The question is which share of Pt replaced by Pd brings the mean nearest-neighbour distance of Pt4Si3Ge (Pm) to 2.453 Å within 0.001 Å. I calculate this with PET-MAD-S 1.6 in UPET. Only the settings 0, 25, 50, 75 and 100 % can be calculated here.

I start at 50 %, which gives 2.443 Å. That is too low, and from one run I cannot tell which way to go, so I make a second run at 0 %. It gives 2.438 Å.

Since the last step led away from the target, I switch to 75 % on the other side and obtain 2.448 Å. The last step helped but not enough, so I go on to 100 %, which gives 2.453 Å. This is within the tolerance, so I stopped after four runs.